### A search among crystals that contain silicon for a prescribed band gap

Calculations with HSE06 in VASP 6.6.1 are used to identify which of 9 crystals that contain silicon has a band gap of 5.799 eV, within 0.200 eV. The candidates are treated one at a time.

The table below gives, for each candidate, the mean nearest-neighbour distance from earlier calculations.

```
candidate           mean nearest-neighbour distance (Å)
HfSi5N8 (I-4)                                     1.751
HfSiO4 (F-43m)                                    1.669
Cd4SiGe3As4P4 (P1)                                2.394
Si3Sn3N8 (C2)                                     1.794
ZnCuAgSiS4 (I-4)                                  2.242
MgSiAs2 (I-42d)                                   2.421
TiSiO4 (I-4m2)                                    1.791
Si3N4 (P6_3/m)                                    1.729
CdCuAgSiSe4 (I-4)                                 2.404
```

Within crystals that contain silicon, earlier results show a smaller band gap mostly accompanying a larger mean nearest-neighbour distance, which guides the selection.

The search begins with Si3Sn3N8, which gives 2.782 eV. This is too low, so a crystal with a smaller mean nearest-neighbour distance is taken next: HfSiO4, whose mean nearest-neighbour distance is 1.669 Å. It gives 6.355 eV. A straight line through the last two results puts the target at a mean nearest-neighbour distance of about 1.688 Å. Of the remaining candidates, Si3N4 comes nearest (1.729 Å), and it gives 5.814 eV. Having reached the target after three runs, the search ends with this crystal.